Calculations with PBE in GPAW were used to find at which strain along a shortest lattice vector under uniaxial stress the ionisation energy of GeSnSb4Te8 (single layer) came to 4.78 eV, within 0.01 eV. Runs were possible only at -1, 0, +1 and +2 %.

The starting point was 0 %, where the value came out as 4.75 eV.

Since the result was too low and a single run did not show the direction, +1 % was tried next. The value there was 4.80 eV.

Since 0 % and +1 % are neighbouring settings and their results enclosed 4.78 eV, no further runs were possible. Neither was within the tolerance. The closest value, 4.80 eV, came from +1 %, and a straight line between the two results reached the target at about +0.6 %.